Which pressure gives H2C4SN (P2_1/c) a minimum direct gap of 2.679 eV? We accept results within 0.010 eV. The calculations use the unnamed code with rVV10. We can only run the calculation at 0, 2, 4 and 6 GPa. No other settings are available.

We begin with 0 GPa and obtain 2.799 eV. The first run used the setting at one end of the range, and its result was too high. Only settings on one side remain. The next run uses 4 GPa and gives 2.605 eV.

A linear estimate puts the target at about 2.5 GPa. We choose the nearest setting, 2 GPa. The run gives 2.684 eV. This meets the target. At 2 GPa, the value is 2.684 eV. The search took three runs.